Question: which of 13 crystals that contain sulfur has an effective hole mass of 0.30 mₑ, within 0.03 mₑ? We calculate the effective hole mass with AM05 in SIESTA, one candidate at a time.

From earlier calculations, the minimum direct gap of each candidate is already known:

| candidate | structure | minimum direct gap (eV) |
|---|---|---|
| Sr2SeSO2 | R3m | 0.5 |
| MgHgS2 | R3m | 0.9 |
| Mg3PbSe2S2 | Cmmm | 2.2 |
| Cs2TaAgS4 | Fddd | 2.7 |
| Zn4SiS6 | Cc | 1.7 |
| Na3SbS4 | I-43m | 1.7 |
| Cd2SeS | P-4m2 | 0.9 |
| Zn2HgS3 | P3m1 | 0.8 |
| Sc2GaInS6 | P-3m1 | 0.5 |
| MgPbS2 | P3m1 | 1.8 |
| NaS | P-62m | 1.6 |
| Pb5Te4S | I4/mmm | 0.5 |
| Zn2CdS3 | P3m1 | 1.6 |

For crystals that contain sulfur, earlier results point one way: a larger minimum direct gap mostly comes with a larger effective hole mass. The choice of candidate follows this.

We start with Pb5Te4S, which gives 0.12 mₑ. Since that is too low, we pick a crystal with a larger minimum direct gap, namely Zn2HgS3 at 0.8 eV. It gives 0.32 mₑ. This is the crystal that was sought, with a value matching 0.30 mₑ.